### Screening films that contain selenium for a target band gap

The aim is to identify, among 10 films that contain selenium, a crystal whose band gap is 1.7 eV within 0.1 eV. Candidates are calculated sequentially with AM05, using SIESTA.

The mean nearest-neighbour distance of each candidate is known from earlier calculations and is listed below.

| candidate | crystal structure | film | mean nearest-neighbour distance (Å) |
|---|---|---|---|
| MgCd2HgSe4(010) | Cm | 4.3 Å | 2.578 |
| ZnCd2SeS2(11-20) | P3m1 | 6.2 Å | 2.418 |
| CdHgTeSe(11-20) | R3m | 8.9 Å | 2.668 |
| Ti3Nb3Se2O10(100) | – | 10 Å, Se at the surface | 2.029 |
| NaBiSeS(11-20) | R3m | 4.1 Å | 2.635 |
| Zn5TeSe2S2(100) | I-4m2 | 6.1 Å | 2.393 |
| MgZnSe2(10-10) | P6_3mc | 3.6 Å | 2.441 |
| Cd3TeSeS(010) | Cm | 6.5 Å | 2.580 |
| Na4SeS(101) | P4/mmm | 11.5 Å | 2.856 |
| Zn3SeO2(10-10) | – | 8 Å, Se at the surface | 2.030 |

Among films that contain selenium, a larger mean nearest-neighbour distance has in earlier results mostly gone with a larger band gap, and the choice is made accordingly. The search begins with ZnCd2SeS2(11-20), which gives 2.0 eV. This is above the target, so a crystal with a smaller mean nearest-neighbour distance is taken next: Zn5TeSe2S2(100), with a mean nearest-neighbour distance of 2.393 Å. It gives 1.7 eV. The value is within the tolerance of the target, so this is the crystal that was looked for, and two runs were needed.